The pressure at which Bi (P4/nmm) reaches a target mean nearest-neighbour distance

To find where the mean nearest-neighbour distance of Bi (P4/nmm) equals 3.246 Å within 0.001 Å, we vary the pressure and calculate each setting with PBEsol in CP2K. We compute this quantity only at 0, 0.5, 1, 1.5 and 2 GPa.

A first calculation at 0 GPa gives 3.264 Å.

Because pressure usually brings the atoms closer together and the present value is too high, we choose 1 GPa as the next setting. It gives 3.246 Å.

With this value inside the tolerance around the target of 3.246 Å, the search concludes.